Calculations with PBEsol in VASP were performed for one candidate at a time, in order to identify among 14 films with (100) faces one whose ionisation energy is 5.21 eV, within 0.10 eV. Values of the band gap, obtained in earlier calculations, are available for all candidates and are listed below.

```
candidate        crystal structure    film  band gap (eV)
Si3Ge2C(100)                  Imm2   3.6 Å            0.8
YScInN3(100)                  C2/m   9.8 Å            0.8
Ga2InP3(100)                  Imm2   7.9 Å            1.2
AlGa2N3(100)                Cmc2_1   4.7 Å            1.5
GaInS2(100)                 Pmn2_1   7.5 Å            1.4
TiWO5(100)                  Pmn2_1   7.6 Å            2.1
Al2GaAs3(100)                I-4m2   8.0 Å            1.0
Li2GePbS4(100)               I-42m  16.2 Å            1.9
Zn2AgBO4(100)                I-42m  11.8 Å            0.7
TaAlO4(100)                   C2/m  11.6 Å            3.9
CdAg2SiTe4(100)              I-42m  12.5 Å            0.8
Sn4PbTe4Se(100)             I4/mmm   8.8 Å            0.2
CsNa3O2(100)                  C2/m  20.1 Å            1.3
AlGa2P3(100)                 I-4m2   7.7 Å            1.2
```

Earlier results for films with (100) faces show that those with a larger band gap mostly have a higher ionisation energy. This relation was used to guide the choice of candidates.

1. The first candidate is TaAlO4(100), whose ionisation energy was calculated as 7.68 eV.
2. The target having been exceeded, TiWO5(100) was chosen for its smaller band gap of 2.1 eV. Its calculation gave 6.98 eV.
3. As the value exceeded the target, Si3Ge2C(100), whose band gap is smaller at 0.8 eV, was calculated next and gave 5.05 eV.
4. Too low a result led to the choice of a crystal with a larger band gap, namely Al2GaAs3(100) (1.0 eV), which yielded 5.26 eV.

The result matches the target of 5.21 eV, and the search among the crystals was ended.